**Searching crystals that contain tin for a given mean nearest-neighbour distance**

Out of 11 crystals that contain tin, we want the one with a mean nearest-neighbour distance of 2.314 Å, within 0.020 Å. Candidates are calculated in turn with PET-OMat-S, using UPET 0.3.1.

This table gives the known mean atomic mass for every candidate.

| candidate | structure | mean atomic mass (u) |
|---|---|---|
| Ge2Sn2TeS3 | Pmmm | 76 |
| Si8GeSn2C | Cm | 46 |
| Ni4CuAgSn2 | Pm | 80 |
| Si2Ge3Sn2C | Cm | 65 |
| AgPdSn | I4/mmm | 111 |
| Ag5AuSn2 | Pmm2 | 122 |
| CuPd3Sn4 | P-3m1 | 107 |
| ZnCdSn3Se5 | Cm | 93 |
| Sc4Au4GeSn3 | P-43m | 116 |
| GeSn3C2 | I-4m2 | 75 |
| PdSn | Pnma | 113 |

Among crystals that contain tin, a higher mean atomic mass has mostly gone with a larger mean nearest-neighbour distance in earlier results. That guides which candidate we try.

The first calculation, for AgPdSn, gives a mean nearest-neighbour distance of 2.787 Å.

Too high. We move to a lower mean atomic mass and take Si2Ge3Sn2C, with 65 u, which gives 2.287 Å.

Fit a straight line to the last two results and the target falls at a mean atomic mass of roughly 67 u. We take GeSn3C2, with 75 u, and get 2.317 Å.

The search ends with GeSn3C2 at 2.317 Å, after three runs.